The question is which strain along [001] under uniaxial stress brings the mean nearest-neighbour distance of TiSi (Cmmm) to 2.6116 Å within 0.0020 Å. It is answered by runs with PET-OMAD-S in UPET 0.3.1. Results can be obtained at -2, -1, 0, +1 and +2 % only.

At 0 %, the first calculation gives 2.6306 Å. So far the value is too high. It is known that stretching a crystal usually moves its atoms apart. This points to -1 % as the next setting. The result is 2.6182 Å. By a straight line through the last two results, the target lies at about -1.5 %. The nearest setting available is -2 %. There the result is 2.6078 Å. The search ends without a match. Between the neighbouring settings -2 % and -1 %, the results bracket 2.6116 Å. Neither is close enough. The best is -2 %, with 2.6078 Å. A straight line puts the target at about -1.6 %.